We want the share of Sb replaced by Nb at which Sb3O7F (Cmmm) has a formation energy of -1.683 eV/atom, give or take 0.070 eV/atom, and find it with PBE in VASP. The set of possible runs is fixed: 0, 33.3, 66.7 and 100 %.

The first run, at 0 %, gives -1.315 eV/atom. With the first run at the end of the available range and its result too high, the search can only move one way. Next is 66.7 %, which gives -2.242 eV/atom. A linear estimate from the last two runs gives about 26 %. The nearest setting we can use is 33.3 %, and it yields -1.724 eV/atom. That is within the tolerance, and the search is complete.